Which of 12 crystals that contain phosphorus had an effective electron mass of 0.27 mₑ, within 0.01 mₑ? The effective electron mass was calculated for one candidate at a time with rev-vdW-DF2 in CP2K. Below are the candidates together with their band gap, as found in earlier calculations.

| candidate | structure | band gap (eV) |
|---|---|---|
| Al5InP6 | P3m1 | 1.381 |
| Sr2ZnP2 | I4/mmm | 0.342 |
| Ca4P2O | I4/mmm | 1.247 |
| Al2In2SbP3 | Amm2 | 0.424 |
| VIn2PO8 | Amm2 | 2.528 |
| Al3InSbP3 | Pmm2 | 0.919 |
| Al5GaAs3P3 | P3m1 | 1.243 |
| Al5As3P2 | R3m | 1.398 |
| NaPF6 | Fm-3m | 6.817 |
| Ag2PbPI | P3m1 | 0.712 |
| BaZn2P2 | P-3m1 | 0.390 |
| SiGeP2 | R3m | 0.848 |

Among crystals that contain phosphorus, a larger band gap had mostly gone together with a larger effective electron mass in earlier results. The search made use of this.

The first candidate was Al2In2SbP3, with an effective electron mass of 0.09 mₑ.

With the result too low, the next pick was VIn2PO8, whose band gap was larger at 2.528 eV. It gave 0.50 mₑ.

The last two points, on a straight line, placed the target at a band gap of about 1.348 eV. Among those left, Al5InP6 with 1.381 eV came closest. Its result was 0.36 mₑ.

Fitting a straight line to the two latest results gave a band gap of about 0.644 eV. The nearest remaining candidate, Ag2PbPI with 0.712 eV, yielded 0.16 mₑ.

Joining the last two results with a straight line suggested a band gap near 1.080 eV. Al3InSbP3, at 0.919 eV, was the nearest remaining choice and gave 0.20 mₑ.

The result fell short, so a crystal with a larger band gap came next. Ca4P2O, at 1.247 eV, gave 0.27 mₑ.

With that result, the search had found its crystal after six runs.